Among 10 crystals that contain iron, we look for one with a net spin moment per atom of 1.551 μB, within 0.050 μB, calculating each candidate separately with PBEsol in the unnamed plane-wave code.

Earlier calculations give the density of states near the Fermi level for every candidate, as shown in the table.

\begin{tabular}{lrr}
\hline
candidate & structure & DOS within 0.2 eV of the Fermi level (states/eV per atom) \\
\hline
Fe2Ni5 & R-3m & 1.38 \\
FeCo2Ni & Pmmm & 1.11 \\
Fe2Co3Ni3 & P4mm & 0.79 \\
LaYFe2O6 & P-3m1 & 0.49 \\
Ca2FePbO6 & I4/m & 0.49 \\
Sr2FeBiO6 & Fm-3m & 0.27 \\
FeNi3Pd2 & P4mm & 1.35 \\
FeCo2Ni & P4/mmm & 0.91 \\
Sr2TiFeO6 & P4/mmm & 0.18 \\
SrHfFe2O6 & R32 & 0.41 \\
\hline
\end{tabular}

Earlier results indicate that, for crystals that contain iron, the net spin moment per atom is mostly larger where the density of states near the Fermi level is higher. The choice of candidates follows this pattern.

For Fe2Co3Ni3, the first candidate, the calculated net spin moment per atom is 1.476 μB. Since the value is too low, we turn to FeCo2Ni (P4/mmm), with a higher density of states near the Fermi level of 0.91 states/eV per atom. The result is 1.585 μB. This crystal meets the target within the tolerance, which ends the search after two runs.